Finding the share of C replaced by N that gives HfC (rock salt) a wanted entropy at 298 K

The question is which share of C replaced by N gives HfC (rock salt) an entropy at 298 K of 22.03 J/(K·mol of atoms), allowing a deviation of 0.10 J/(K·mol of atoms). I answer it with Quantum ESPRESSO 7.5, at the PBEsol level. The available settings are limited to 0, 25, 50, 75 and 100 %. No other settings can be run.

A first calculation at 50 % yields 20.33 J/(K·mol of atoms).

Too low. To find the direction I need a second point, and at 0 % I obtain 19.40 J/(K·mol of atoms).

The last step went the wrong way, so I turn to 75 %, on the other side. It gives 20.96 J/(K·mol of atoms).

I keep going the same way, to 100 %, since the last step did not go far enough. It yields 22.07 J/(K·mol of atoms).

This result lies close enough to 22.03 J/(K·mol of atoms), and the search ends after four runs.

The runs, interpolated, place the exact value 22.03 J/(K·mol of atoms) near 99.1 %.

The following table collects the runs I have described, kept in the order I ran them.

| share replaced (%) | entropy at 298 K (J/(K·mol of atoms)) |
|---|---|
| 50 | 20.33 |
| 0 | 19.40 |
| 75 | 20.96 |
| 100 | 22.07 |